In this part we want to find the strain along [11-20] under uniaxial stress at which the volume per atom of Pb5Se3S2 (R-3m) reaches 28.869 Å³, within 0.009 Å³. To answer this we ran calculations with PET-OMat-S in UPET 0.3.1. The calculations could be done at 0, +0.5, +1 and +1.5 % only.

At 0 %, the result is 28.802 Å³.

So far the value is too low. We know that stretching a crystal usually gives it more volume, so the next step was +1 %, which gave 28.890 Å³.

Since the results at 0 % and +1 % are on either side of the target, the next run is at +0.5 %, in between. It gives 28.845 Å³.

In the end no setting worked. The settings +0.5 % and +1 % are neighbours, and 28.869 Å³ falls between their results, yet both miss the tolerance. The nearest is +1 %, giving 28.890 Å³, and a linear interpolation puts the target at roughly +0.77 %.